For Al2O3 (R-3c), the band gap should reach 5.72 eV, give or take 0.05 eV. The setting varied is the biaxial strain in the (0001) plane, and each run uses WC in FLEUR MaX-R8.1. The crystal structures were relaxed with PBEsol before these calculations. Runs are available only at the following settings: 0, +0.75, +1.5 and +2.25 %.

Starting at 0 %, the calculation gives 6.05 eV. A first run at the edge of the range gave too high a value. There is nothing further out to try, so the search moves inward to +1.5 %, which yields 5.59 eV.

A linear estimate from the last two runs points to about +1.08 %. The run is made at +0.75 %, the nearest available setting, and yields 5.82 eV. Between +0.75 % and +1.5 % there is no available setting, and neither of them comes within the tolerance of the target. The target, 5.72 eV, still lies between their two results. The closer of the pair is +0.75 %, at 5.82 eV, and a straight-line estimate places the target at about +1.08 %.